We searched for the biaxial strain in the (001) plane at which Al4SbAs3 (P-43m) had a minimum direct gap of 0.620 eV, allowing a deviation of 0.008 eV. All runs used PBE in VASP. We restricted ourselves to 0, +0.75, +1.5 and +2.25 %, because no calculations could be carried out at any other setting.

As a starting point we chose 0 %. The result was 0.722 eV. We had started at one end of the range, and the result there was already too high. Because no setting lay further out on that side, the search could only continue in the other direction. The next run used +0.75 % and returned 0.672 eV. A linear estimate from the last two runs put the target near +1.53 %. We used +1.5 %, the closest setting we could take, and obtained 0.620 eV. This met the target of 0.620 eV within the tolerance, so we stopped.